Finding a crystal with a target minimum direct gap among crystals that contain selenium

Out of 11 crystals that contain selenium, which one has a minimum direct gap of 2.250 eV, to within 0.050 eV? I calculated the candidates one by one with GLLB-SC in GPAW. All structures used here come from an earlier relaxation with PBE. Here is the mean atomic mass of every candidate, which is already available.

```
candidate            mean atomic mass (u)
ZnHgSeS (R3m)                          94
GeSn2Te2Se (P2_1/m)                   107
ZnSe (P6_3mc)                          72
Cd3Te2Se (P3m1)                       112
Zn3CdSe4 (Pmm2)                        78
ZnSe (zinc blende)                     72
AlInCu2Se4 (P-3m1)                     73
Pb6Te5Se (C2/m)                       163
MgPb4Se2S3 (Cm)                       111
Al2Se3 (C2/m)                          58
Pb2TeSe (P3m1)                        155
```

Earlier results for crystals that contain selenium suggest that a higher mean atomic mass usually goes with a smaller minimum direct gap, and we use that to guide the choice.

First up is GeSn2Te2Se, and its minimum direct gap is 0.528 eV. This is too low. Going to a lower mean atomic mass leads to Al2Se3, at 58 u, which gives 2.243 eV. That is within tolerance, so this crystal is the answer to the search.